# Films that contain scandium: selection of a crystal with a given band gap

This search concerns 10 films that contain scandium, of which one with a band gap within 0.050 eV of 0.972 eV is to be found. Each candidate is evaluated separately in the unnamed code with r2SCAN.

Values of mean nearest-neighbour distance from earlier calculations are given for all candidates in the following table.

```
candidate         crystal structure    film  mean nearest-neighbour distance (Å)
ScAlGaN3(11-20)                P3m1   9.7 Å                                1.905
Sc6As2S(110)                   C2/m   7.0 Å                                2.616
Sc3S2(11-20)                   R-3m   7.1 Å                                2.497
Sc4AlN5(100)                   I4/m  10.4 Å                                2.090
ScGaCu2O4(11-20)              P-3m1   7.7 Å                                1.870
Sc2GeTe3Se(010)                Imm2   8.7 Å                                2.696
MgSc2N(10-10)              P6_3/mmc   8.3 Å                                2.383
YSc2N3(010)                    C2/m   9.9 Å                                2.144
Sc2InN3(10-10)                P-3m1   8.4 Å                                2.085
Sc2Sb(101)                   P4/nmm  14.7 Å                                2.911
```

Among films that contain scandium, a larger mean nearest-neighbour distance has mostly been found together with a smaller band gap in earlier results, and the search is guided accordingly.

Sc2GeTe3Se(010) was calculated first and yielded 0.444 eV. As the last result is too low, MgSc2N(10-10), with a smaller mean nearest-neighbour distance (2.383 Å), was calculated next and gave 0.000 eV. This step, with MgSc2N(10-10), went the wrong way despite the rule of thumb, and the mean nearest-neighbour distance alone clearly does not settle the matter. The search is continued. Being below the target, the result points to a smaller mean nearest-neighbour distance. For ScAlGaN3(11-20) (mean nearest-neighbour distance 1.905 Å), the calculation gave 2.306 eV. A straight line through the last two results put the target at a mean nearest-neighbour distance of about 2.182 Å. Of the remaining candidates, YSc2N3(010) came nearest (2.144 Å) and gave 0.964 eV. This is within the tolerance of the target, so this crystal is the one sought, and the search was ended after four runs.